## The Fermi velocity of crystals of three elements and the selection of a candidate

In this section, 13 crystals of three elements were searched for one with a Fermi velocity of 2.89 ×10⁵ m/s to within 0.20 ×10⁵ m/s. The runs were made one after another with r2SCAN in VASP. The atomic positions and cells had been relaxed with PBE before the present calculations were made.

The values of the mean atomic mass, known in advance for each candidate, are collected below.

```
candidate,mean atomic mass (u)
In2SbAs (R-3m),106.6
NiMoSi (half-Heusler),60.9
Ni2AuSn (Heusler),108.3
NiAu2Sn (F-43m),142.8
YCoC2 (Amm2),43.0
Hf2SiC (R-3m),99.3
ZrNbC2 (P-6m2),52.0
LiTiS2 (R-3m),29.7
Cr2AsP (P-6m2),52.5
NiIrRu (P3m1),117.3
WSiC2 (R3m),59.0
In2TeN (R-3m),92.8
LiZn2Ru (Heusler),59.7
```

Previous results had indicated that, among crystals of three elements, a higher mean atomic mass usually meant a higher Fermi velocity, and candidates were chosen with this in view.

Starting with In2TeN, the calculation gave 7.42 ×10⁵ m/s. Too high a value led to LiTiS2, whose mean atomic mass of 29.7 u was lower. The calculation gave 2.94 ×10⁵ m/s. This crystal was therefore the one sought, and the search ended after two runs.